To identify which of 12 films with (110) faces reaches an ionisation energy of 3.8 eV within 0.2 eV, the ionisation energy is calculated candidate by candidate with HSE06 as implemented in VASP. The geometries used here had been obtained beforehand by relaxation with PBE. For each candidate, the band gap obtained in earlier calculations is given in the table below.

```
candidate      crystal structure    film  band gap (eV)
NaBr(110)              rock salt   4.3 Å           5.05
Ba2Te3(110)               I4_1md   9.4 Å           1.59
ScN(110)               rock salt  16.0 Å           1.00
Mg3ZnO4(110)              P4/mmm  10.7 Å           3.94
BeSiN2(110)                I-42d   8.6 Å           4.02
HfSiO4(110)                F-43m   5.9 Å           6.13
RbNaTiF6(110)              F-43m  12.0 Å           6.45
MgZnO2(110)               P4/mmm   4.3 Å           2.71
AlP(110)             zinc blende   3.9 Å           3.09
BaTe(110)              rock salt   5.0 Å           3.14
InAgSe2(110)               I-42d   8.8 Å           1.87
Al3PN2(110)               Cmc2_1   5.0 Å           2.87
```

In earlier results for films with (110) faces, crystals with a larger band gap were mostly found to have a higher ionisation energy, and this was taken into account in choosing the next candidate. For HfSiO4(110), the first crystal calculated, the ionisation energy comes out as 8.9 eV. The result lies above the target. Accordingly, ScN(110), whose band gap of 1.00 eV is smaller, is calculated next and gives 3.8 eV. The target of 3.8 eV is reached within the tolerance, and the search was completed after two runs with this crystal.